## Finding the biaxial strain in the (001) plane that gives ZnSn7O8 (Pmm2) a chosen minimum direct gap

Our target is a minimum direct gap of 1.497 eV for ZnSn7O8 (Pmm2), within 0.004 eV. We vary the biaxial strain in the (001) plane and calculate each setting with r2SCAN+D3(BJ) in GPAW. Here the calculation accepts only a few settings, namely -1.5, -1, -0.5 and 0 %.

The first run, at 0 %, gives 1.577 eV. Our first choice is the setting at one end of the range, and the result is too high. Only one side is left to search. We continue with -0.5 %, which gives 1.543 eV. The last two runs, joined by a straight line, put the target at about -1.18 %. We take -1 % as the nearest setting and find 1.515 eV. A straight line through the last two runs reaches the target at about -1.32 %. The nearest available setting is -1.5 %, which gives 1.495 eV. This is within the tolerance, so the search stops here.